### Determining the pressure that yields a target basal-plane Drude plasma energy in NbAl3 (I4/mmm)

The question considered here is which pressure brings the basal-plane Drude plasma energy of NbAl3 (I4/mmm) to 1.702 eV, to within 0.006 eV. It is answered by calculations in VASP 6.6.1 with PBEsol. Runs were possible at 0, 5, 10 and 15 GPa only, and the discussion below is confined to these settings.

A first run is made at 0 GPa, yielding 1.612 eV. An extreme setting was chosen for the first run, and the result falls short of the target. Consequently the search is confined to one side of the range. The next run, at 5 GPa, returns 1.658 eV. Linear estimation from the two latest runs suggests a setting of about 9.8 GPa. The nearest available choice, 10 GPa, is calculated next and yields 1.699 eV. With this result, the target of 1.702 eV is met within the tolerance, and the search concludes after three runs.

The table that follows records each run in turn, from the first to the last.

| pressure (GPa) | basal-plane Drude plasma energy (eV) |
|---|---|
| 0 | 1.612 |
| 5 | 1.658 |
| 10 | 1.699 |